## Finding the strain along [010] under uniaxial stress that gives Zr6HfTiN8 (P2/m) a target volume per atom

Which strain along [010] under uniaxial stress brings the volume per atom of Zr6HfTiN8 (P2/m) to 11.29 Å³, within 0.02 Å³? The answer is sought with PBEsol in VASP. Calculations are available only at the following settings: -3, -1.5, 0, +1.5 and +3 %.

The search begins at 0 %, with a result of 11.46 Å³.

So far the result is too high. It is known that stretching a crystal usually gives it more volume. The search therefore continues with -3 % and obtains 11.30 Å³. This lies within the tolerance of the target, so the search ends after two runs.